Here we search among 9 crystals of four elements for a formation energy of -1.691 eV/atom. A result within 0.100 eV/atom counts as a match. We calculate the candidates one after another with MACE-MPA-0 in MACE. Here are the candidates together with their mean nearest-neighbour distances, taken from earlier calculations.

| candidate | structure | mean nearest-neighbour distance (Å) |
|---|---|---|
| MgCdAs2O7 | C2 | 1.7965 |
| HfTiWC2 | R3m | 2.1644 |
| YGaH2O4 | Pm | 1.4415 |
| Ge3Sn2Se4S | Cm | 2.6821 |
| AlGa3As2P2 | Amm2 | 2.4116 |
| MnAgPtSn | F-43m | 2.8278 |
| Sr2ZrHfO6 | P4/mbm | 2.2029 |
| HfNb3Si3Ge | Pm | 2.5360 |
| NaSrTa2O6 | Cmmm | 2.1580 |

Earlier results for crystals of four elements show that those with a larger mean nearest-neighbour distance mostly have a higher formation energy as well. We can use this to guide our choice among the candidates. First we take YGaH2O4, for which the formation energy is -2.181 eV/atom. Too low. So the next pick has a larger mean nearest-neighbour distance. MgCdAs2O7, with 1.7965 Å, gives -1.683 eV/atom. Because this result is within the tolerance, this crystal is the one we were looking for.